To find a crystal among 8 crystals of space group Pm with a density of 17.0 g/cm³ (within 0.1 g/cm³), I calculated candidates one at a time using SevenNet-0 in SevenNet.

The mean atomic mass is already known for every candidate, as listed below.

| candidate | mean atomic mass (u) |
|---|---|
| In3BiAsP | 109.89 |
| Ta3AgW4 | 173.26 |
| Si2Ge3Sn2C | 65.44 |
| Y2GaBN4 | 39.30 |
| Al5In3N8 | 36.96 |
| Ni3IrSi4 | 60.08 |
| CoNiPd2Si2Ge2 | 66.49 |
| Sc2BiSbTe4Se2 | 108.90 |

Going by earlier results for crystals of space group Pm, those with a higher mean atomic mass mostly have a higher density. This guides which one to try.

A first run on Al5In3N8 yields 4.9 g/cm³. That is too low, so a crystal with a higher mean atomic mass comes next: Ta3AgW4, whose mean atomic mass is 173.26 u. It gives 17.0 g/cm³. It falls within the tolerance, so the crystal has been found.